A density of 8.93 g/cm³, within 0.01 g/cm³, is targeted for Ni3Ge (Cu3Au type) by varying the strain along [111] under uniaxial stress. All runs were made in VASP 6.6.1 with PBE. The available settings are limited to 0, +0.8, +1.6 and +2.4 %.

At +2.4 %, a value of 8.90 g/cm³ is obtained.
The value so far is too low. Since stretching a crystal usually lowers its density, the next run uses +0.8 %, which gives 8.97 g/cm³.
From a straight line through the two most recent results, the target should be met near +1.71 %. The run was made at +1.6 %, the nearest possible setting, giving 8.93 g/cm³.
The target of 8.93 g/cm³ is thus met within tolerance, and the search stops here.

A summary of all runs, in the order of execution, is given here.

| strain (%) | density (g/cm³) |
|---|---|
| 2.4 | 8.90 |
| 0.8 | 8.97 |
| 1.6 | 8.93 |